This search looks for the share of Cl replaced by Br that gives LiCl (rock salt) a volume per atom of 20.13 Å³, within 0.20 Å³. All runs use PBE in CP2K. Only a fixed set of settings is available for runs, namely 0, 25, 50, 75 and 100 %.

Our first run is at 25 %, with a result of 18.25 Å³.

That falls short of the target. To see which way to go we need a second run, at 75 %, and it gives 20.21 Å³.

This is close enough to the target of 20.13 Å³, which ends the search after two runs.